Reaching a target lattice parameter a in Cd6Te5Se (P31m) by varying the share of Cd replaced by Mg

At which share of Cd replaced by Mg does the lattice parameter a of Cd6Te5Se (P31m) come to 8.00 Å, within 0.01 Å? This is determined here by calculations with PET-OMat-S, carried out in UPET. Runs can be performed at 0, 16.7, 50, 83.3 and 100 %, and at no settings in between.

Starting from 50 %, the first result is 7.95 Å. The result falls short of the target, and one run is not enough to tell which way to go. At 83.3 %, the second run yields 7.91 Å.

Since the change was in the wrong direction, the next calculation goes to the other side, to 16.7 %, and gives 7.99 Å. This is within the tolerance of the target, so the search ends here.